This brief records a search among 11 crystals that contain zinc for a mean nearest-neighbour distance of 2.91 Å (tolerance 0.03 Å). Each candidate is calculated in turn with CP2K 2026.2 at the LDA level.

The candidates and their mean atomic mass, which is already known, are given below.

| candidate | mean atomic mass (u) |
|---|---|
| MgZnP2C2 (Pmm2) | 29.28 |
| Zn5CdAs4 (P-42m) | 73.90 |
| Mg2ZnCuO4 (Pmmm) | 30.19 |
| Mg2ZnCdTe4 (Cm) | 92.10 |
| MgZnGeS4 (Imma) | 41.51 |
| Zn3CdTe2Se2 (Pm) | 90.21 |
| ZnSnTe2 (R-3m) | 109.82 |
| Zn2HgO3 (P3m1) | 63.22 |
| ZnCdSeS (R3m) | 72.21 |
| ZnCd2F6 (Immm) | 44.91 |
| Zn3CdTe4 (P-43m) | 102.37 |

Previous calculations on crystals that contain zinc show that a larger mean nearest-neighbour distance is mostly found together with a higher mean atomic mass. The next candidate is chosen with this in mind.

The first result, for Zn3CdTe4, is 2.64 Å.

The last value being too low, ZnSnTe2 follows, with a higher mean atomic mass of 109.82 u. It returns 2.91 Å.

This candidate satisfies the target within the tolerance, which completes the search after two runs.